### Which of the films that contain oxygen has the wanted electron affinity

We searched 12 films that contain oxygen for one with an electron affinity of 3.08 eV, within 0.10 eV, computing the electron affinity of each candidate in turn with HSE06 in VASP. The geometries used here come from earlier relaxations with PBEsol.

The band gap of every candidate is available from earlier calculations and is collected here.

| candidate | crystal structure | film | band gap (eV) |
|---|---|---|---|
| GdGaO3(11-20) | – | 7 Å, Ga at the surface | 3.1 |
| KLaTiO4(100) | P4/nmm | 3.8 Å | 4.9 |
| Mg2Cd3O5(001) | – | 12 Å, Mg at the surface | 1.8 |
| MgO(10-10) | wurtzite | 5.7 Å | 4.4 |
| LiAlO2(001) | P4_12_12 | 14.1 Å | 5.5 |
| CdBiBrO2(010) | P2_1/m | 6.3 Å | 4.1 |
| SiO2(10-11) | – | 14 Å, O at the surface | 3.9 |
| Mg5ZnO6(010) | Cmmm | 6.3 Å | 3.8 |
| Zn2SeO(110) | – | 8 Å, O at the surface | 1.6 |
| AgBiO2(010) | C2/m | 5.3 Å | 2.2 |
| TiO2(110) | C2/m | 10.7 Å | 4.3 |
| GeSnO4(010) | P2_1/c | 9.3 Å | 3.4 |

For films that contain oxygen, earlier results show a smaller electron affinity mostly where the band gap is larger, so this trend guides the search.

1. We started with CdBiBrO2(010), which gives 2.60 eV.
2. The result is under the target, so the next choice was Mg5ZnO6(010), with its smaller band gap of 3.8 eV. It gives 1.73 eV.
3. The result for Mg5ZnO6(010) moved away from the target, against the rule of thumb, so the band gap is clearly not all that counts. We continued the search nonetheless. Since the result is too low, we chose AgBiO2(010), whose band gap is smaller at 2.2 eV, and obtained 3.15 eV.

With this the target of 3.08 eV is met within the tolerance, and this crystal is the answer.